For 12 films that contain sodium, the aim is to find one with an electron affinity of 1.1 eV (tolerance 0.2 eV). The electron affinity was obtained one candidate at a time, using r2SCAN in the unnamed code. The following table lists the previously calculated band gap of each candidate.

```
candidate,crystal structure,film,band gap (eV)
NaLiCl2(11-20),R-3m,5.6 Å,5.1
NaBiO3(11-20),R-3,5.6 Å,1.4
NaCdSb(010),Pnma,11.8 Å,0.6
Na3BiO4(100),I-42m,7.9 Å,1.1
NaCrS2(11-20),R-3m,8.8 Å,0.5
Na3VO4(100),I-42m,10.0 Å,3.3
Na2In3AgS6(010),C2/m,17.0 Å,1.6
NaHO(010),P2_1/m,8.4 Å,3.3
Na2HfZnO4(010),C2/m,6.3 Å,2.8
NaMgF3(001),Pnma,10.7 Å,6.8
ThNa2F6(10-10),P-62m,10.4 Å,7.2
NaSb(001),P2_1/c,16.4 Å,1.0
```

Since earlier results for films that contain sodium show that a smaller electron affinity is mostly found together with a larger band gap, the candidates were chosen accordingly.

A first calculation for Na2In3AgS6(010) yields 3.5 eV. This is too high, so a crystal with a larger band gap is taken next: NaLiCl2(11-20), with a band gap of 5.1 eV. It gives 1.4 eV. As the result is above the target, NaMgF3(001) was chosen next for its larger band gap (6.8 eV). This gives 1.6 eV. For NaMgF3(001), the result went the wrong way despite its band gap. Other factors besides band gap clearly play a part, so further candidates are calculated. To bring the result down, ThNa2F6(10-10) was tried, having a larger band gap of 7.2 eV. It gives 1.1 eV. The search therefore stops here, since this is the crystal that was sought.